Goal: find which of 10 crystals of space group Cm that contain sulfur has an effective hole mass of 0.88 mₑ, within 0.04 mₑ. We calculate the effective hole mass one candidate at a time with r2SCAN in VASP.

Earlier calculations give the band gap for each candidate, listed in the table below.

| candidate | band gap (eV) |
|---|---|
| Zn2BeHg3S6 | 0.91 |
| Ga4Te2Se3S | 2.06 |
| Sc2Ge2Te3S2 | 0.89 |
| SnPb5Se3S3 | 0.51 |
| Mg5TeSeS3 | 2.48 |
| Zn5HgSe2S4 | 1.37 |
| AlGaIn2S5O | 1.04 |
| Hf2Si2SO7 | 3.88 |
| Cd3Se2S | 1.16 |
| MgCd2HgTe2S2 | 0.48 |

The choice follows a trend from earlier results: in crystals of space group Cm that contain sulfur, the band gap and effective hole mass mostly rise together, so a larger band gap points to a larger effective hole mass. Starting candidate MgCd2HgTe2S2. Result: 0.27 mₑ. We need a higher value and turn to Ga4Te2Se3S, with a larger band gap of 2.06 eV. It returns 0.50 mₑ. The result lies below the target. Next is Mg5TeSeS3, whose band gap is larger (2.48 eV), and it yields 0.87 mₑ. That settles it. This crystal is the one sought, found after three runs.